## Search over strain along [0001] under uniaxial stress for a target transverse strain in V2GaN (P6_3/mmc)

Sought here is the strain along [0001] under uniaxial stress that gives V2GaN (P6_3/mmc) a transverse strain of 0.78 % within 0.08 %. The values come from PBE in VASP 6.6.1. At settings other than -2, -1, +1 and +2 %, no runs can be done.

Starting at +2 % yields -0.76 %. So far the result is too low. Because a crystal that is stretched in one direction usually shrinks across it, the search turns to +1 %. The run there gives -0.38 %.

Following a straight line through the last two runs leads to about -2.1 %. At -2 %, nearest to that, the result is 0.76 %. This falls within the tolerance, so the search for 0.78 % ends with three runs.

Each run named in the text is listed here, earliest first.

| strain (%) | transverse strain (%) |
|---|---|
| 2 | -0.76 |
| 1 | -0.38 |
| -2 | 0.76 |